For YNbO4 (C2/c), the task is to find the strain along [001] under uniaxial stress at which the static permittivity comes to 21.5, give or take 0.1. The runs were done with PBEsol in the unnamed plane-wave code. One thing to be aware of is that the setting cannot be varied freely. Runs are possible at 0, +0.75, +1.5 and +2.25 % and at no other values.

At 0 %, the starting point, the result is 20.6.
Starting at an extreme setting has a useful consequence here: the value was too low, so every remaining candidate lies on the same side. The next run used +0.75 % and returned 20.9.
A straight line through the last two runs reaches the target at about +2.25 %. The nearest setting available is +2.25 %, which gives 21.5.
So +2.25 % does it, with 21.5 against a target of 21.5. In total the search needed three runs.